We look among 14 crystals that contain tellurium for one whose maximum zone-centre phonon frequency without LO shift is 177.67 cm⁻¹, to within 10.00 cm⁻¹. Each candidate is calculated separately with PET-OMat-S in UPET.

Known mean nearest-neighbour distances of the candidates, from earlier calculations:

| candidate | mean nearest-neighbour distance (Å) |
|---|---|
| Cd4SnTeSe4 (R3m) | 2.91 |
| Zn2Sn2TeSe3 (Pmmm) | 2.84 |
| MgZn2HgTe4 (P-4m2) | 2.73 |
| Mg2Cd2Te3S (Pmm2) | 2.67 |
| Mg8Te3SeS4 (P3m1) | 2.54 |
| MnCdTe2 (Pmn2_1) | 2.77 |
| Cu5TeSe2S2 (R3m) | 2.30 |
| Al4TeSeS2 (Pm) | 2.39 |
| HgCdTe2 (P3m1) | 2.88 |
| Zn6Te2SeS3 (P3m1) | 2.43 |
| SbTe3H (R-3) | 2.43 |
| GaGe2SbTe5 (Cm) | 2.74 |
| Ge2TeS (Pm) | 2.56 |
| Cd7Te5Se2 (R3m) | 2.79 |

Earlier results on crystals that contain tellurium link the two properties. Where the mean nearest-neighbour distance is larger, the maximum zone-centre phonon frequency without LO shift is mostly lower, and this guides which candidate to try.

Starting with Ge2TeS, we get a maximum zone-centre phonon frequency without LO shift of 254.72 cm⁻¹. Since that is too high, we pick a crystal with a larger mean nearest-neighbour distance, namely Mg2Cd2Te3S at 2.67 Å. It gives 313.65 cm⁻¹. The result for Mg2Cd2Te3S moved away from the target, against the rule of thumb. So the mean nearest-neighbour distance is not all that counts. The search goes on. Since that is too high, we pick a crystal with a larger mean nearest-neighbour distance, namely Zn2Sn2TeSe3 at 2.84 Å. It gives 134.88 cm⁻¹. Linear estimate from the last two results: a mean nearest-neighbour distance of about 2.80 Å. The closest remaining candidate is Cd7Te5Se2 (2.79 Å). Result: 175.80 cm⁻¹. So Cd7Te5Se2 is the answer, with 175.80 cm⁻¹. We needed four runs.